# Target formation energy within a set of crystals of space group C2/m

Goal: find which of 9 crystals of space group C2/m has a formation energy of −2.462 eV/atom, within 0.090 eV/atom. Candidates are calculated one at a time with PBE in VASP 6.6.1. The table lists the mean nearest-neighbour distance of each candidate as obtained in earlier calculations.

```
candidate,mean nearest-neighbour distance (Å)
HfTi3S2O6,2.0420
ZrTiO4,1.9812
As4TeSeO4,2.0196
NaScSn2O6,2.0416
Fe3Co2,2.4508
AlAuS2,2.4582
CuAu2Sn3,2.7380
Sb4Te5Se,3.0295
Pb2BiPS6,2.4715
```

For crystals of space group C2/m, earlier results link a larger mean nearest-neighbour distance mostly to a higher formation energy. The next candidate is chosen accordingly.

1. We start with AlAuS2. Its formation energy comes out as −0.435 eV/atom.
2. Above target. The next candidate, ZrTiO4, has a smaller mean nearest-neighbour distance of 1.9812 Å and gives −3.246 eV/atom.
3. A straight line through the last two results puts the target at a mean nearest-neighbour distance of about 2.1142 Å. Of the remaining candidates, HfTi3S2O6 comes nearest (2.0420 Å) and gives −2.493 eV/atom.

This is the crystal that was looked for, and the search ends.